## Adjusting the biaxial strain in the (0001) plane to set the density of Zr2Nb6C3N5 (P3m1)

Calculations at the PET-MAD-S 1.6 level in UPET 0.3.1 were used to locate the biaxial strain in the (0001) plane at which Zr2Nb6C3N5 (P3m1) attains a density of 7.59 g/cm³, to within 0.03 g/cm³. Runs can be carried out only at -3, -1.5, 0, +1.5 and +3 %, with no intermediate settings.

A first calculation at 0 % gives a value of 7.46 g/cm³. It is known that stretching a crystal usually lowers its density. As the value reached so far is too low, the search moves to the side this points to, where -1.5 % gives 7.60 g/cm³. With this result inside the tolerance, the search stops, having taken two runs in total.